One candidate at a time, calculations with PBEsol in VASP determine the change in volume per atom until one of 9 lead-doped crystals gives 1.68 % within 0.10 %.

For each candidate, the distance to the site's neighbours is already known from earlier calculations:

| candidate | crystal structure | defect | mean distance to neighbours (Å) |
|---|---|---|---|
| Ba2SiO4 | Pnma | Pb-doped, cell of 28 atoms | 2.37 |
| Li2ZnCdF6 | R3 | Pb-doped, cell of 40 atoms | 2.34 |
| Ti2Nb2CN3 | I4/mmm | Pb-doped, cell of 32 atoms | 2.27 |
| Ga3In2As5 | R3m | Pb-doped, cell of 30 atoms | 2.72 |
| Ag2O | Cmme | Pb-doped, +1.6% biaxial strain in the (110) plane, cell of 24 atoms | 2.35 |
| AlIn4P5 | R3m | Pb-doped, cell of 30 atoms | 2.68 |
| NbAlWC | P6_3mc | Pb-doped, cell of 32 atoms | 2.97 |
| Mg3Sc | Cu3Au type | Pb-doped, cell of 32 atoms | 3.16 |
| Pt2WMo | Pmm2 | Pb-doped, cell of 32 atoms | 2.85 |

For lead-doped crystals, earlier results link a larger distance to the site's neighbours to a smaller change in volume per atom in most cases. The choice of the next candidate follows this trend.

1. Starting with Pb-doped Pt2WMo, the search obtains 1.55 %.
2. Since the value lies below the target, the search picks Pb-doped Ga3In2As5, whose distance to the site's neighbours of 2.72 Å is smaller. It gives 1.44 %.
3. The step to Pb-doped Ga3In2As5 goes the wrong way despite the rule of thumb. The distance to the site's neighbours guides the search only roughly. Since the value lies below the target, the search picks Pb-doped AlIn4P5, whose distance to the site's neighbours of 2.68 Å is smaller. It gives 1.62 %.

This crystal meets the target of 1.68 %, so no further candidate follows.